Calculations with MACE-MPA-0+D3(BJ) in MACE 0.3.16 are carried out at several settings of strain along [010] under uniaxial stress in order to determine where the volume per atom of SrHgPBr (Pmm2) reaches 30.548 Å³, within 0.050 Å³. Calculations are available only at the following settings: -2, -1, 0, +1 and +2 %.

A first calculation is carried out at +2 %. It gives 30.998 Å³. The present value is too high. As stretching a crystal usually gives it more volume, the appropriate next setting is 0 %. The calculation at this setting gives 30.537 Å³. As this lies within the tolerance, the search terminates here.